## Screening crystals that contain aluminium for a target minimum direct gap

Task: among 9 crystals that contain aluminium, find one with a minimum direct gap of 0.431 eV, within 0.100 eV. Method: PBE. Program: CP2K 2026.2. One candidate per run. These calculations start from structures relaxed with another method, PBEsol. The candidates, with their known mean atomic mass:

```
candidate  structure  mean atomic mass (u)
AlGaSbP           Pm                  62.4
Al4As3P         Amm2                  45.5
Al2CoO4       spinel                  25.3
Al7GaN8       P4/mmm                  23.2
Al5Sb4As         R3m                  69.7
Sc3AlBN5          Cm                  24.3
LaScAl2O6      I-42m                  33.4
AlGaIn2O6        R-3                  42.2
Sc3AlN4         C2/m                  27.2
```

For crystals that contain aluminium, earlier results link mean atomic mass and minimum direct gap. A higher mean atomic mass mostly comes with a smaller minimum direct gap. The choice below follows this.

1. Sc3AlN4 is calculated first. The minimum direct gap is 1.355 eV.
2. Too high. So the next candidate has a higher mean atomic mass. This is AlGaIn2O6, at 42.2 u. Result: 2.025 eV.
3. AlGaIn2O6 moved the value away from the target, against the rule of thumb. The mean atomic mass alone does not decide the result. The search continues. We are above the target, so we move to Al5Sb4As, with a higher mean atomic mass of 69.7 u. Its result is 0.432 eV.

It matches 0.431 eV within the tolerance. The search ends with this crystal.